## Biaxial strain in the (010) plane needed to reach a target density in Ni3PtSi3Ge (Pm)

For Ni3PtSi3Ge (Pm), the question is which biaxial strain in the (010) plane gives a density of 8.15 g/cm³, within 0.01 g/cm³. Calculations with PET-MAD-S 1.6, run in UPET 0.3.1, are used to answer it. The data set covers the settings 0, +1.5, +3 and +4.5 % and no others.

At 0 %, the starting point, the result is 8.37 g/cm³. Because stretching a crystal usually lowers its density, a result that is too high tells us which side to search on. The next run uses +3 % and gives 8.21 g/cm³. A linear estimate from the last two results puts the target near +4.1 %. We run the closest available setting, +4.5 %, and obtain 8.15 g/cm³. This meets the target within the tolerance, and the search stops after three runs.

Each run mentioned above appears in the table below, listed in the order of execution.

```
strain (%)  density (g/cm³)
0                      8.37
3                      8.21
4.5                    8.15
```